The task is to find the biaxial strain in the (001) plane that brings the in-plane stress of Y6ScGaN8 (P2/m) to -4.223 GPa, within 0.900 GPa, using PBEsol in Quantum ESPRESSO. Here the choice is fixed in advance: a run is possible at -2.4, -1.2, +1.2 and +2.4 % and at no other setting.

Our first run is at +2.4 %, and it returns 8.505 GPa. So far the result is too high. We know that more stretching needs more tensile stress. That points us to +1.2 %, which comes out at 4.442 GPa. If the change were linear, the target would be at about -1.4 %. Nearest to that is -1.2 %, and the run there gives -4.832 GPa. Close enough to -4.223 GPa, and the search ends after three runs.